So, for GaNi (CsCl type): which biaxial strain in the (110) plane brings its mean nearest-neighbour distance to 2.47 Å, to within 0.01 Å? We'll work it out with SevenNet-0, using SevenNet. Keep in mind that the choices are -3, -2, -1 and 0 %. We can't do a run at any other setting.

At -1 %, the result is 2.50 Å. The value so far is too high, and we know that stretching a crystal usually moves its atoms apart. That points us to -3 %, which gives 2.45 Å. A straight line through the last two runs hits the target at about -2.2 %. The nearest setting we can use is -2 %, which gives 2.47 Å. So we're within the tolerance, and that ends the search.